Task: find which of 11 crystals that contain aluminium has a density of states near the Fermi level of 0.34 states/eV per atom, within 0.02 states/eV per atom. The density of states near the Fermi level is calculated for one candidate at a time with revPBE in PySCF 2.15.1. Crystal structures come from a prior relaxation with PBE.

Known mean atomic mass for all candidates:

```
candidate	structure	mean atomic mass (u)
AlGaAsN	P3m1	46
Gd3AlC	Pm-3m	102
Gd3AlB	Pm-3m	102
AlRu	CsCl type	64
ZnAl	CsCl type	46
Al2NiCu	P4/mmm	44
Al3SbAsP3	Pmm2	46
Al2CoCu	P4/mmm	44
ZnAl	R-3m	46
AlAg	Pmmn	67
AlGaSbN	P3m1	58
```

In earlier results on crystals that contain aluminium, mean atomic masses and densities of states near the Fermi level mostly rise together, a higher mean atomic mass going with a higher density of states near the Fermi level. The search relies on this.

AlRu comes first and gives 0.80 states/eV per atom. Next, with a lower mean atomic mass: Al2CoCu (44 u), giving 0.31 states/eV per atom. To raise the result, AlGaAsN is tried, with a higher mean atomic mass of 46 u. It gives 0.08 states/eV per atom. Against the rule of thumb, AlGaAsN moved the result away from the target. Mean atomic mass alone does not decide, and the search goes on. Next, with a higher mean atomic mass: AlGaSbN (58 u), giving 0.35 states/eV per atom. This is the crystal being looked for. The search ends after four runs.